Which of 9 crystals that contain tantalum had a longitudinal speed of sound of 7.25 km/s, within 0.10 km/s? To find out, we calculated the longitudinal speed of sound of one candidate at a time, using PBEsol in the unnamed plane-wave code.

We already had the mean atomic mass of all candidates, as shown in the table below.

```
candidate  structure  mean atomic mass (u)
TaWGe           P3m1                   146
Ta2SiGe         Cmmm                   116
Ta3VCN3         P3m1                    81
TaSi2C3         P3m1                    46
Ta2PtW        P4/mmm                   185
TaAg2Pt2          Cm                   157
TaNbVN3         Amm2                    61
Ta3Co2Cu      P4/mmm                   121
TaMo2SiC4       P3m1                    56
```

Among crystals that contain tantalum, a higher mean atomic mass had mostly gone together with a lower longitudinal speed of sound in earlier results. This pattern helped us decide which candidate to try. The first candidate was TaMo2SiC4, and its longitudinal speed of sound came out as 6.25 km/s. The last value was too low, so we looked for a lower mean atomic mass. With 46 u, TaSi2C3 fit, and it gave 7.29 km/s. Its result fell within the tolerance of the target, and we ended the search after two runs.